Search among crystals of space group R3m for a given density

Which of these 15 crystals of space group R3m reaches a density of 3.47 g/cm³ within 0.10 g/cm³? Running them in turn with PBEsol in CP2K 2026.2. Mean atomic mass for all candidates, known beforehand:

\begin{tabular}{lr}
\hline
candidate & mean atomic mass (u) \\
\hline
AlIn3As3P & 78.40 \\
Sr2HgPt & 142.73 \\
GaTlAsP & 95.00 \\
CdZnS2 & 60.48 \\
TiTaNb2Co8 & 73.84 \\
Al2SbP & 51.67 \\
Si3Ge7 & 59.27 \\
Si3Ge3Pb2C2 & 74.06 \\
AlGa2InSb4 & 96.04 \\
HgZnTe2 & 130.29 \\
AlIn4N5 & 55.63 \\
CdHg3Te4 & 153.07 \\
SnPbPCl & 98.08 \\
Si3C7 & 16.83 \\
AlIn3BiAs3 & 100.65 \\
\hline
\end{tabular}

For crystals of space group R3m, a higher mean atomic mass mostly goes with a higher density. That is from earlier results. We use it to pick the next candidate. Began with AlIn3As3P, which gives 4.88 g/cm³. Over target, so lower mean atomic mass next. Candidate Al2SbP, mean atomic mass 51.67 u. Result: 3.41 g/cm³. This is the crystal we were looking for. The search ends.